**The band gap of crystals that contain antimony: a targeted search**

Among 12 crystals that contain antimony, we seek one whose band gap equals 0.165 eV within 0.030 eV. The band gap is computed with MS2 in GPAW, for a single candidate per run. Before these calculations, all structures were relaxed with rev-vdW-DF2. Each candidate is listed below with its mean atomic mass, which is known in advance.

```
candidate	mean atomic mass (u)
ScGe2SbSe5 (P3m1)	78.54
BSb (P6_3/mmc)	66.28
GaGe2SbTe5 (P3m1)	108.30
GeSnSb4Te8 (P2/m)	121.37
AlB3SbN3 (Imm2)	27.90
AlGe2SbTe5 (P3m1)	103.56
Ge2Sb2S5 (P-3m1)	61.01
AlGe2SbSe5 (P3m1)	76.54
ScGe2SbS5 (P3m1)	52.48
SiPbSbAs (R3m)	107.99
CdGeSb2Te5 (P3m1)	118.51
GeBi2Sb2Te7 (P-3m1)	135.61
```

Previous results for crystals that contain antimony suggest a rule we can use here: a higher mean atomic mass mostly comes with a smaller band gap. We pick candidates accordingly.

We start with ScGe2SbS5 and obtain a band gap of 0.810 eV.

Since we are above the target, we move to a higher mean atomic mass. CdGeSb2Te5, at 118.51 u, gives 0.173 eV.

This crystal is therefore the one we were looking for, and the search ends after two runs.